For WMoN2 (Pmm2), the mean nearest-neighbour distance depends on the shear strain between [001] and [100]. This search finds the shear strain between [001] and [100] that gives a mean nearest-neighbour distance of 2.160 Å, within 0.001 Å. The calculations are done with PBEsol in SIESTA. The available settings are limited to 0, +1.5, +3 and +4.5 %.

The first run is at 0 %. It gives 2.162 Å. The first run used the setting at one end of the range, and its value is too high. Only settings on one side of it remain. The next run uses +3 %. It gives 2.156 Å. A linear estimate from the last two runs puts the target near +1.0 %. The closest setting that can be used is +1.5 %. It gives 2.159 Å. This meets the tolerance. The workflow ends the search.

The table below lists all runs described above, in the order in which they were made.

<table>
<tr><th>strain (%)</th><th>mean nearest-neighbour distance (Å)</th></tr>
<tr><td>0</td><td>2.162</td></tr>
<tr><td>3</td><td>2.156</td></tr>
<tr><td>1.5</td><td>2.159</td></tr>
</table>